Tuning the minimum direct gap of Bi2Te2S (R3m) by pressure

This search determines the pressure that brings the minimum direct gap of Bi2Te2S (R3m) to 0.561 eV, within 0.005 eV. Calculations use RPBE+D3 and are performed in VASP 6.6.1. Prior to these calculations, all structures were relaxed with PBE+D3(BJ). Runs are available only at the following settings: 0, 1.5, 3 and 4.5 GPa.

Run 1, at 0 GPa: 0.627 eV.

The initial run, at the outermost available setting, gave a value that is too high. One side of the range is left. 1.5 GPa is tried next and yields 0.558 eV.

This meets the target within the tolerance, which concludes the search.